One at a time, 8 crystals that contain selenium are calculated with optB88-vdW in VASP 6.6.1 until one gives an effective electron mass of 0.341 mₑ within 0.030 mₑ. Before the present calculations, each structure was relaxed with r2SCAN.

For each candidate, the minimum direct gap from earlier calculations is shown below.

| candidate | minimum direct gap (eV) |
|---|---|
| K3NaSe2O6 (P-3) | 4.7 |
| Sc2AlGaSe6 (Cm) | 0.5 |
| Y2Se3 (Immm) | 1.8 |
| ZrHf2SnSe8 (I-42m) | 0.8 |
| Mg2HgSe2S (Cmc2_1) | 1.5 |
| Mg2PbSe2S (Cmc2_1) | 2.4 |
| ZrHfSe4 (P2_1/m) | 0.8 |
| MgZnCd2Se4 (Cm) | 1.0 |

The choice of candidates relies on a trend from earlier results for crystals that contain selenium: a larger minimum direct gap mostly goes with a larger effective electron mass.

Starting with ZrHf2SnSe8 yields 0.617 mₑ.

A smaller minimum direct gap is needed, and Sc2AlGaSe6 (0.5 eV) is calculated next, returning 0.316 mₑ.

This identifies the crystal sought, which concludes the search.